We sought the shear strain between [001] and [110] at which the minimum optical phonon frequency of NiSi2 (fluorite) reaches 288 cm⁻¹, within 1 cm⁻¹. The minimum optical phonon frequency was calculated with PBEsol in VASP 6.6.1. Only 0, +1.8, +3.6 and +5.4 % are available as settings for the runs.

The run at 0 % gives 310 cm⁻¹. An extreme setting was tried first. It gave a value that was too high, which left settings on one side only. The second run, with +1.8 %, gave 303 cm⁻¹. From a straight line through the last two results, the target lies at about +5.7 %. At +5.4 %, the closest setting, the value is 288 cm⁻¹. This is within the tolerance, and the search ends.